One candidate at a time, MACE-MPA-0 calculations in MACE 0.3.16 are used to find which of 12 crystals of space group P-6m2 reaches a mean nearest-neighbour distance of 2.385 Å, to within 0.020 Å. Candidates and their mean atomic masses, known in advance:

| candidate | mean atomic mass (u) |
|---|---|
| ZrHf7N8 | 90.8 |
| Ni7Si4 | 47.6 |
| NbNi6Mo | 67.6 |
| Co7Si4 | 47.7 |
| TaNb4N5 | 62.3 |
| YMn6Ge4Sn2 | 72.8 |
| RuMo3N4 | 55.6 |
| MnMo3P4 | 58.3 |
| Cr3Co3Ge2 | 59.8 |
| Pd3Pt | 128.6 |
| NiPdRu2Si2 | 70.6 |
| Ru4SiGe | 84.2 |

In earlier results for crystals of space group P-6m2, the mean nearest-neighbour distance is mostly larger where the mean atomic mass is higher. This was taken as a guide for the search among crystals of space group P-6m2.

1. The search begins with Ni7Si4, which gives 2.318 Å.
2. The value falls short of the target. A higher mean atomic mass is chosen, that of RuMo3N4 (55.6 u), giving 2.147 Å.
3. RuMo3N4 does not follow the rule of thumb: its result moved away from the target. Factors besides the mean atomic mass matter. Search continued. To raise the value, Ru4SiGe is calculated (mean atomic mass 84.2 u, higher): 2.499 Å.
4. Linear estimate: mean atomic mass about 74.9 u. The closest remaining candidate is YMn6Ge4Sn2, at 72.8 u. Result: 2.662 Å.
5. The result for YMn6Ge4Sn2 moved away from the target, against the rule of thumb. The mean atomic mass is therefore not all that counts. The search is continued. To bring the value down, MnMo3P4 is calculated (mean atomic mass 58.3 u, lower): 2.377 Å.

This result meets the target of 2.385 Å, so the crystal sought has been found, after five runs.